The aim here is to find the pressure at which Si5Ge (Imm2) attains a change in volume per atom of −7.2 %, to within 0.3 %. The change in volume per atom is computed with LDA in CP2K 2026.2. Calculations are available only at the following settings: 2, 4, 6 and 8 GPa.

The search opens with a run at 6 GPa, which gives −5.5 %. Being above the target, this result calls for a second run to fix the direction. At 4 GPa, the value is −3.9 %. Fitting a straight line to the last two results gives an estimate of about 8.1 GPa. The nearest available choice is 8 GPa, where the calculation returns −7.1 %. The value falls within the tolerance, and the search stops here, having used three runs.